At which strain along [11-20] under uniaxial stress does the volume per atom of GeBi2Sb2Te7 (P-3m1) reach 32.405 Å³, within 0.040 Å³? Calculations with rev-vdW-DF2 in Quantum ESPRESSO 7.5 answer this. The runs are limited to -3, -1.5, 0, +1.5 and +3 %.

At −1.5 %, the first run yields 32.224 Å³. The value so far is too low. We know that stretching a crystal usually gives it more volume. This points to +1.5 % as the next setting. It gives 32.570 Å³. A linear estimate from the last two runs points to about +0.1 %. We run at 0 %, the closest setting available. The result is 32.412 Å³. The tolerance is met, so the search ends. It took three runs in total.